# NaLiSn4Cl10 (I422): adjusting pressure to obtain a required volume per atom

The aim is to find the pressure at which NaLiSn4Cl10 (I422) attains a volume per atom of 21.561 Å³ (tolerance 0.200 Å³). Calculations with r2SCAN in VASP are used to answer this. Results can be obtained at 0, 2, 4 and 6 GPa. Intermediate or additional settings are not available.

Starting at 0 GPa, the value obtained is 26.323 Å³. At this stage the result is too high. It is known that pressure lowers the volume per atom. The search therefore moves to 4 GPa, where the value is 22.637 Å³. On a linear estimate from the last two runs, about 5.2 GPa is required. The run at 6 GPa, closest to this, gives 21.656 Å³. The value is sufficiently close to the target of 21.561 Å³, and the search is complete after three runs.